Using the unnamed code with PBE, a series of runs for LiGaAsCl (I2_12_12_1) was made to locate the pressure that gives a density of 3.46 g/cm³ to within 0.03 g/cm³. Runs are restricted to 0, 1.5, 3 and 6 GPa.

The search begins at 0 GPa, where the result is 3.29 g/cm³. It is known that pressure raises the density. With the current value too low, 3 GPa is chosen next and yields 3.62 g/cm³. Joining the last two runs by a straight line gives an estimate of about 1.5 GPa, and the closest setting that can be used, 1.5 GPa, gives 3.47 g/cm³. That is close enough to 3.46 g/cm³, and the search concludes after three runs.

In the table that follows, each run mentioned above appears in the order in which it was performed.

```
pressure (GPa)  density (g/cm³)
0                          3.29
3                          3.62
1.5                        3.47
```